Problem: find the share of Te replaced by Sb for which the maximum gap near the Fermi level of Mg2Zn2Hg3Te7 (Cm) equals 0.774 eV within a tolerance of 0.030 eV. Calculations use AK13 in VASP. Structural relaxation was carried out separately, with r2SCAN, prior to these calculations. Consider only 0, 4.76, 7.14 and 14.29 %, since runs at any other setting are not possible here.

A first calculation at 0 % gives 1.323 eV. At the outermost setting the value is too high. The remaining candidates all lie on one side, and the next is 7.14 %. This run gives 1.149 eV.

We proceed further, to 14.29 %, because the previous step fell short. It gives 0.770 eV. This meets the target of 0.774 eV within the tolerance. The search ends after three runs.